# Target Young's modulus within crystals that contain vanadium

The task is to find, among 12 crystals that contain vanadium, one whose Young's modulus is 267.46 GPa within 8.00 GPa. Calculations use PET-OMat-S in UPET, one crystal at a time.

Earlier calculations give the following formation energy for the candidates.

```
candidate     structure  formation energy (eV/atom)
Hf3V2N5            Immm                       -1.47
TiVW2              P2/m                       -0.03
TiVWC2              R3m                       -0.49
Y3V3Tl2C2         P-4m2                       -0.10
VCo2Si6           P-3m1                       -0.32
Ti2VPt          Heusler                       -0.51
V3Mn3SnPb         P-6m2                        0.13
HfTiVN3           P-3m1                       -1.51
V3Mn3SnPb          P3m1                        0.13
VNiSi      half-Heusler                       -0.36
Hf2V4C5            R-3m                       -0.57
VMoB4             P-6m2                       -0.52
```

Guide for crystals that contain vanadium, from earlier results: a higher formation energy mostly comes with a lower Young's modulus. The search starts with TiVW2, which gives 145.00 GPa. The result falls short, so the search moves to a lower formation energy: Hf2V4C5 (-0.57 eV/atom) yields 242.44 GPa. That is too low, so a crystal with a lower formation energy is next: Hf3V2N5, at -1.47 eV/atom. It gives 317.69 GPa. No match found. The expected formation energy runs from -1.47 eV/atom to -0.57 eV/atom, based on the results so far and the search rule. No untried candidate lies in this interval. The nearest result was that of Hf2V4C5, at 242.44 GPa.